What biaxial strain in the (0001) plane gives MgSnN2 (P3m1) the wanted maximum zone-centre phonon frequency without LO shift

I search for the biaxial strain in the (0001) plane that gives MgSnN2 (P3m1) a maximum zone-centre phonon frequency without LO shift of 664.5 cm⁻¹ (tolerance 1.0 cm⁻¹), calculating with PBE in VASP. The settings available to me are -3, -2, -1 and 0 %, and no others.

Starting point: 0 %, giving 638.9 cm⁻¹. With the first run at an end of the range and its value too low, only settings on one side remain. I tried -1 % and got 646.7 cm⁻¹.

A straight line through the last two runs reaches the target at about -3.3 %. The nearest available setting is -3 %, which gives 663.9 cm⁻¹. This is close enough to 664.5 cm⁻¹, and the search ends.